### The formation energy of crystals of space group Im-3 and the search for a given value

Using PBE in VASP 6.6.1, I calculated the formation energy for one candidate at a time, to find which of 13 crystals of space group Im-3 reaches -0.571 eV/atom within 0.020 eV/atom.

The known values of mean atomic mass for the candidates are these:

| candidate | mean atomic mass (u) |
|---|---|
| CoP3 | 38 |
| CoAs3 | 71 |
| La12Co6Pb | 117 |
| EuOs4Sb12 | 140 |
| NdCo4P12 | 44 |
| HoNi4Ge12 | 75 |
| TbFe4P12 | 44 |
| CoSb3 | 106 |
| WO3 | 58 |
| NiSb3 | 106 |
| La12Ni6Pb | 117 |
| NaFe4As12 | 67 |
| TbCo4P12 | 45 |

To choose the next candidate, I relied on earlier results for crystals of space group Im-3: those with a higher mean atomic mass mostly show a higher formation energy. The first candidate was La12Co6Pb, for which the formation energy came out as -0.190 eV/atom. Since this exceeds the target, I turned to a crystal with a lower mean atomic mass, namely CoSb3 (106 u), and obtained -0.185 eV/atom. The result for CoSb3 moved away from the target, against the rule of thumb, so the mean atomic mass is evidently not all that counts. I continued the search nonetheless. As the value was too high, I moved to HoNi4Ge12, whose mean atomic mass of 75 u is lower. It gave -0.183 eV/atom. Against the rule of thumb, HoNi4Ge12 took the value away from the target, which shows that the mean atomic mass is not all that counts. The search continued from there. To bring the value down, the next crystal needed a lower mean atomic mass. I took NdCo4P12, with 44 u, and the result was -0.558 eV/atom. That result identifies the crystal I was looking for, and no further candidates were examined.